The question here is which of 10 crystals of space group P-43m has a minimum direct gap of 3.22 eV, within 0.10 eV, with the minimum direct gap calculated for one candidate at a time at the HSEsol level in VASP 6.6.1. The geometries entering these calculations stem from an earlier relaxation with PBEsol.

For all candidates the mean atomic mass is available in advance, as the following table shows.

| candidate | mean atomic mass (u) |
|---|---|
| Al3InP4 | 40 |
| Mg4TiN4 | 22 |
| NbCu3S4 | 51 |
| Mg4ZrN4 | 27 |
| NbCu3Se4 | 75 |
| ZnCd3Se4 | 90 |
| Mg4HfN4 | 37 |
| Al4Sb3As | 69 |
| Ga4PN3 | 44 |
| GaIn3N4 | 59 |

Since earlier results for crystals of space group P-43m show that those with a higher mean atomic mass mostly have a smaller minimum direct gap, the mean atomic mass of each candidate offered a guide to where its minimum direct gap would lie.

1. The search starts with Mg4TiN4, for which the calculation gives 3.95 eV.
2. As the result exceeds the target, the search turns to a crystal with a higher mean atomic mass, namely Mg4HfN4 (37 u), and obtains 3.91 eV.
3. The value lies above the target, which points to a candidate whose mean atomic mass is higher. For NbCu3S4, with 51 u, the result is 3.18 eV.

This value matches the target of 3.22 eV within the tolerance, so this crystal is the one sought.